# A search for a target lattice parameter c of Sn2SeS3 (P3m1) by adjusting the pressure

The question here is which pressure brings the lattice parameter c of Sn2SeS3 (P3m1) to 11.3997 Å within 0.0400 Å. It is answered with optB88-vdW calculations in CP2K 2026.2. The choice is limited to 0, 1, 2 and 4 GPa, because runs were possible only at these settings.

At 0 GPa, the first calculation gives 11.8452 Å. Up to this point the value was too high. It is known that pressure usually shortens the lattice parameters, so the search moved to 1 GPa and obtained 11.5757 Å. A straight line through the last two runs reaches the target at about 1.7 GPa. The nearest available setting is 2 GPa, which gives 11.3830 Å. The difference from the target is within the tolerance, and the search was complete after three runs.